Searching crystals that contain gallium for a target minimum direct gap

I look among 11 crystals that contain gallium for one with a minimum direct gap of 0.807 eV within 0.200 eV, calculating each candidate in turn with HSE06 in the unnamed plane-wave code. The geometries used here had been relaxed with PBEsol in advance. For all candidates, the mean atomic mass is known in advance:

| candidate | structure | mean atomic mass (u) |
|---|---|---|
| Ga2HgSe2 | C2/m | 99.6 |
| Ga3AlN4 | R-3m | 36.5 |
| Y5GaN6 | P-6m2 | 49.9 |
| Li2GaInO4 | C2/m | 32.8 |
| Al5GaN6 | P3m1 | 24.1 |
| Al2Ga2As3P | Amm2 | 56.1 |
| LaAl2GaO6 | R3 | 35.9 |
| ScGa2B3N6 | Cm | 25.1 |
| Al2Ga3P5 | R3m | 41.8 |
| Ga2AsP | F-43m | 61.3 |
| GaIn4As5 | R3m | 90.4 |

For crystals that contain gallium, a higher mean atomic mass has mostly gone with a smaller minimum direct gap in earlier results, and this guided my choice.

1. The first candidate is Li2GaInO4, with a minimum direct gap of 4.732 eV.
2. Since the value is above the target, I choose GaIn4As5, whose mean atomic mass is higher at 90.4 u. Its result is 0.368 eV.
3. To bring the value up, I pick Ga2AsP, with a lower mean atomic mass (61.3 u), and get 1.863 eV.

The search ends here with no match. Judging by what I have computed and by the rule I followed, the mean atomic mass should lie between 61.3 u and 90.4 u. Among the candidates I have not yet tried, none lies there. Of all the crystals I did compute, GaIn4As5 came closest, with 0.368 eV.